We wish to identify which of 12 crystals that contain aluminium comes within 0.20 eV of a minimum direct gap of 0.95 eV. Each candidate is calculated separately in SIESTA with PW91. For each candidate, the mean nearest-neighbour distance is known from earlier calculations and is shown below.

| candidate | mean nearest-neighbour distance (Å) |
|---|---|
| Al2O3 (C2/m) | 1.81 |
| Li2Al3AuO6 (C2/m) | 1.90 |
| Al2GaP3 (P3m1) | 2.39 |
| AlN (wurtzite) | 1.91 |
| Al2InP3 (P3m1) | 2.42 |
| Sc2AlBiO6 (R32) | 1.98 |
| LiZnAlF6 (P312) | 1.89 |
| ScAlBi2O6 (R3) | 2.05 |
| GaAlAs2 (P3m1) | 2.49 |
| GaAlSb2 (P3m1) | 2.70 |
| ZrAl2PbO6 (P4/mmm) | 2.01 |
| BaZrAl2O6 (P4/mmm) | 2.02 |

Within crystals that contain aluminium, earlier results show that the minimum direct gap is mostly smaller when the mean nearest-neighbour distance is larger. This observation guides the choice that follows.

For the first run we choose Al2O3, and obtain 4.68 eV.

The result lies above the target. We therefore turn to Al2InP3, which has a larger mean nearest-neighbour distance of 2.42 Å, and obtain 1.79 eV.

A straight line through the last two results places the target at a mean nearest-neighbour distance of about 2.60 Å. Of the remaining candidates, GaAlSb2 comes nearest, with 2.70 Å, and it gives 0.17 eV.

Assuming a straight line through the two most recent points, the target should correspond to a mean nearest-neighbour distance of about 2.57 Å. We therefore calculate GaAlAs2, whose mean nearest-neighbour distance of 2.49 Å is closest, and obtain 0.69 eV.

At this point the search has no crystal to propose. With 0.95 eV as the goal, the results so far and the rule we followed indicate a mean nearest-neighbour distance between 2.42 Å and 2.49 Å for the wanted crystal. None of the remaining candidates has a value in that range. For reference, the closest result was that of GaAlAs2, at 0.69 eV.